**Which share of Al replaced by In gives AlN (wurtzite) the wanted mean nearest-neighbour distance**

Runs with PBE in Quantum ESPRESSO were used to locate the share of Al replaced by In at which the mean nearest-neighbour distance of AlN (wurtzite) equals 1.9651 Å to within 0.0100 Å. Calculations can only be done at 0, 25, 50, 75 and 100 %.

The first run, at 75 %, gives 2.0680 Å.

That is too high, and one run does not show which way to go, so the second run is at 100 %. It gives 2.1793 Å.

From the last two runs, a linear estimate lands at about 52 %. At 50 %, the closest setting available, the result is 1.9673 Å.

The value is acceptably close to 1.9651 Å, so no further runs are needed.